What strain along [100] under uniaxial stress brings the volume per atom of Ga3In2As3N2 (Imm2) to 19.530 Å³, within 0.008 Å³? This was settled by calculations with PET-MAD-S 1.6, using UPET. The answer has to be looked for among -1, -0.5, 0, +0.5 and +1 %, since runs are possible at these settings only.

A first run was made at 0 % and gave 19.486 Å³. It is known that stretching a crystal usually gives it more volume. With the current value too low, the search was therefore moved to +0.5 %, where 19.526 Å³ was found. The tolerance is met by this value, so the search was concluded.